This page records a search for the share of Cs replaced by K that brings the longitudinal speed of sound of CsRbBr2 (P4/mmm) to 2.429 km/s (tolerance 0.010 km/s), using SevenNet-l3i5 in SevenNet. Runs are possible at 0, 33.3, 66.7 and 100 % and at no other settings.

First run: 100 %, result 2.619 km/s. Since the starting setting was already an extreme one and the result was too high, I could only move in one direction. The next run, with 33.3 %, gives 2.430 km/s. That is within the tolerance, so the search ends here.